At which pressure does GeO2 (Pa-3) reach a band gap of 3.634 eV, within 0.030 eV? Runs with PBE0@PBE in GPAW answer this. Geometry came from a prior PBEsol relaxation. The grid of settings is fixed at 0, 3, 6 and 12 GPa, so every run has to use one of these.

Starting at 0 GPa: 3.438 eV. Run one sat at the edge of the available settings and came out too low. With one side left to search, 6 GPa is next. Result: 3.795 eV. Drawing a line through the last two results gives about 3.3 GPa. At 3 GPa the result is 3.620 eV. At 3 GPa the result, 3.620 eV, meets the target of 3.634 eV.